# Search over share of S replaced by Br for a chosen lattice parameter a of ZnS (zinc blende)

Runs with LDA in CP2K are used to find the share of S replaced by Br at which ZnS (zinc blende) reaches a lattice parameter a of 5.364 Å. A deviation of up to 0.004 Å is accepted. Calculations are available only at 0, 3.7, 6.25 and 12.5 %.

The search starts at 3.7 %. The result is 5.343 Å. The value so far is below the target. The direction of change is not yet known. A second run at 12.5 % gives 5.391 Å. A straight line through the last two runs reaches the target at about 7.5 %. The nearest available setting is 6.25 %. It gives 5.364 Å. This is within the tolerance. The search ends here.